Search for the pressure that gives LiGa2Ir (Heusler) the wanted Poisson's ratio

Calculations with PBEsol (VASP) were used to establish which pressure brings the Poisson's ratio of LiGa2Ir (Heusler) to 0.373, with a tolerance of 0.001. Runs are restricted to 0, 3, 6, 9 and 12 GPa.

The first run, at 3 GPa, gives 0.366. With the result too low and no direction yet known, a second calculation at 0 GPa gives 0.359. A linear estimate from the last two points puts the target near 6.0 GPa, so the next run is at 6 GPa, the closest available setting. It yields 0.373. Thus 6 GPa is the setting sought, with 0.373, reached in three runs.